# Which share of N replaced by Cl gives Ti3CrN4 (Pm-3m) the wanted lattice parameter a

The question is at which share of N replaced by Cl the lattice parameter a of Ti3CrN4 (Pm-3m) reaches 4.3974 Å, within 0.0100 Å. I answered it with PBEsol calculations in Quantum ESPRESSO 7.5. The setup allows runs at 0, 6.25, 12.5 and 25 % and at no other settings.

The first setting is 6.25 %. The result is 4.2357 Å. The value lies below the target. To learn which way to go, a second run was made at 12.5 %, giving 4.2899 Å. A linear estimate through the last two runs gives about 24.9 %. 25 % is the nearest setting there, with 4.3919 Å. That is within the tolerance of the target, so the search ends here.